# Looking among crystals that contain tantalum for a set effective electron mass

Of 14 crystals that contain tantalum, one is sought whose effective electron mass is 0.90 mₑ, within 0.03 mₑ. Runs use PBE in VASP 6.6.1, one candidate after another.

The table lists the band gap for each candidate, taken from earlier calculations.

| candidate | structure | band gap (eV) |
|---|---|---|
| TaBiO4 | I4_1/a | 3.409 |
| Sr2ScTaO6 | C2/m | 3.367 |
| TaNbAg2O6 | C2/c | 2.209 |
| Ta3NbO10 | Amm2 | 2.645 |
| LuTa2BiSe8 | Cm | 0.518 |
| Ta2SbAsO8 | Pnn2 | 2.905 |
| TaNbH2O6 | R-3 | 2.093 |
| K2TaAsO6 | Fm-3m | 1.651 |
| Ta2NbSbO10 | Amm2 | 2.747 |
| RbLiTa2O6 | Pmm2 | 2.202 |
| NaLiTa2O6 | Pmm2 | 2.220 |
| TaPbAsO6 | P312 | 1.486 |
| TaFeSb | half-Heusler | 0.861 |
| Na2TaAsO6 | R-3 | 2.345 |

In earlier results for crystals that contain tantalum, the effective electron mass was mostly larger where the band gap was larger. This rule, limited to crystals that contain tantalum, informs the selection. The search starts with Na2TaAsO6, whose effective electron mass comes out at 0.44 mₑ. That is too low, so next comes a crystal with a larger band gap: TaBiO4, at 3.409 eV. It gives 1.17 mₑ. On a linear estimate the target needs a band gap of about 3.015 eV. Among the remaining candidates, Ta2SbAsO8 is closest at 2.905 eV. Its result is 1.22 mₑ. This breaks the rule of thumb, as Ta2SbAsO8 lies further from the target. Band gap is not everything, so the search carries on. Since the value is too high, Ta3NbO10 is chosen for its smaller band gap of 2.645 eV. Its result is 0.88 mₑ. The crystal matches the target of 0.90 mₑ, so no further crystals need checking.